# Tuning the mean nearest-neighbour distance of GeSnO4 (Cmmm) by strain along [100] under uniaxial stress

I need the strain along [100] under uniaxial stress at which GeSnO4 (Cmmm) has a mean nearest-neighbour distance of 1.953 Å, with a tolerance of 0.001 Å. To find it I ran AM05 calculations in SIESTA at several settings. The settings open to me are 0, +0.5, +1 and +1.5 %. Nothing in between can be run.

A first calculation at 0 % yields 1.949 Å.

Status: the value is too low. From physics, stretching a crystal usually moves its atoms apart. I therefore ran +0.5 % next, which returned 1.953 Å. The result is within tolerance of the target, so no further runs are needed. Total: two runs.